Which of 9 crystals of space group R3m has a band gap of 0.59 eV, within 0.08 eV? The band gap is calculated with WC in GPAW, one candidate at a time. Relaxation of the structures was done separately, with HSE06. For all candidates the mean atomic mass is known beforehand:

| candidate | mean atomic mass (u) |
|---|---|
| K2TaNbO6 | 45 |
| GePb3Te4 | 151 |
| GeTe | 100 |
| Ge3PbTe4 | 117 |
| SnPbSe2 | 121 |
| BaTiO3 | 47 |
| KNbO3 | 36 |
| ZnGaAsS | 61 |
| SnPbTe2 | 145 |

Among crystals of space group R3m, a higher mean atomic mass mostly goes with lower values of band gap, according to earlier results. The search uses this.

Calculated first, K2TaNbO6 gives 2.19 eV. This is more than the target, which points toward a higher mean atomic mass. SnPbSe2, with 121 u, gives 0.55 eV. This crystal is the one looked for, found after two runs.